For Rb2TaNbO6 (Pmm2), the goal is a density of 7.5 g/cm³ within 0.1 g/cm³, and the pressure that gives it is sought through PBEsol calculations in GPAW 26.7.0. Runs are possible at 0, 5, 10 and 20 GPa only, so the answer has to be one of these settings.

At 0 GPa, the first run yields 6.8 g/cm³. So far the result is too low, and because pressure raises the density, the search moves to 10 GPa. There the calculation gives 7.2 g/cm³. From a linear estimate through the last two runs, the target lies near 17.5 GPa, so the next run is at 20 GPa, the closest setting available. It gives 7.5 g/cm³. Here the target of 7.5 g/cm³ is met within the tolerance, after three runs in total.